The task is to find the volume per atom that brings the band gap of GaAs (zinc blende) to 0.89 eV, within 0.02 eV. Calculations with r2SCAN+D4 in VASP answer it. At present the workflow accepts just the settings 21.564, 22.014, 22.463, 22.591 and 22.912 Å³.

Our first run uses 22.463 Å³ and returns 1.04 eV.
Too high so far. To learn which way to go, we add a run at 22.591 Å³, which gives 1.00 eV.
By a linear estimate, the target lies at about 22.94 Å³. The run at 22.912 Å³, the nearest available setting, gives 0.88 eV.
This lies within the tolerance, and the search closes after three runs.

The following table collects every run from the steps above in the order we carried them out.

| volume per atom (Å³) | band gap (eV) |
|---|---|
| 22.463 | 1.04 |
| 22.591 | 1.00 |
| 22.912 | 0.88 |